This entry determines the share of Sn replaced by W at which SnO2 (rutile) attains a density of 7.0 g/cm³, within a tolerance of 0.2 g/cm³. The calculations use PBEsol and were run in the unnamed code. It should be understood that results can be obtained solely at 0, 25, 50, 75 and 100 %.

The first run, at 50 %, gives 8.2 g/cm³. This is too high. Since a single run does not show in which direction to proceed, a second run is made at 100 %. It gives 10.9 g/cm³. According to a straight line through the last two points, the target lies at about 28 %. Of the available settings, 25 % is nearest. It yields 7.5 g/cm³. The direction was right, the distance too small. A run at 0 %, beyond the last setting, gives 6.9 g/cm³. The deviation from the target is within the tolerance, and the search ends here. Exactly 7.0 g/cm³ would, on interpolation between the runs, correspond to a setting of about 4.2 %.

The following table gives all runs in the order in which they were made.

```
share replaced (%)  density (g/cm³)
50                              8.2
100                            10.9
25                              7.5
0                               6.9
```